For LiNbNCl (P-6m2), the pressure is sought at which the density equals 5.11 g/cm³ to within 0.03 g/cm³. The density is calculated with PBEsol using VASP. No settings other than 0, 3, 6, 9 and 12 GPa could be computed in this series.

At 0 GPa, the result was 4.73 g/cm³. Since the value so far is too low and pressure raises the density, the search continued with 6 GPa. This run gave 5.10 g/cm³. The target is thus met within the tolerance, and the search concludes.